### Tuning the isotopically pure lattice thermal conductivity at 300 K of ZnS (zinc blende) by share of Zn replaced by Cd

At what share of Zn replaced by Cd does the isotopically pure lattice thermal conductivity at 300 K of ZnS (zinc blende) reach 15.8 W/(m K), within 0.2 W/(m K)? To be settled by r2SCAN calculations in the unnamed plane-wave code. The available settings are 0, 25, 50 and 75 %. No runs are possible between or beyond them.

Began at 75 % and got 11.7 W/(m K). A value below the target at the end of the range leaves only one direction open. The run with 25 % comes next and gives 15.9 W/(m K). That meets the target of 15.8 W/(m K) within tolerance. No further runs needed.